### Which of the crystals that contain silver has the wanted Debye temperature

The question is this. Which of 11 crystals that contain silver has a Debye temperature of 146.29 K, within 10.00 K? The Debye temperature is calculated for one candidate at a time, with PET-OMat-S in UPET. Each candidate is listed with its mean atomic mass, which is known beforehand.

| candidate | structure | mean atomic mass (u) |
|---|---|---|
| AlCuAg2 | Cm | 77 |
| In2AgAuPd2 | P-6m2 | 125 |
| NaAgSe | P4/nmm | 70 |
| NiAg | R-3m | 83 |
| Al5Cu4Ag | C2/m | 50 |
| Al3Ni2Ag | P4/mmm | 51 |
| Ag3PTe4 | I-42m | 108 |
| CoAg2SiTe4 | I-4 | 102 |
| NbCo2Ag | Pm-3m | 80 |
| NbAg2BiO6 | R-3 | 61 |
| AlAg7 | Fm-3m | 98 |

For crystals that contain silver, earlier results indicate that the mean atomic mass and the Debye temperature tend to move in opposite directions. This informs which candidate to try.

1. A first calculation, for NbAg2BiO6, gives a Debye temperature of 376.46 K.
2. This is too high. The next candidate should have a higher mean atomic mass. We take Ag3PTe4, with a mean atomic mass of 108 u. It gives 150.03 K.

With this result the target is met. The search ends here.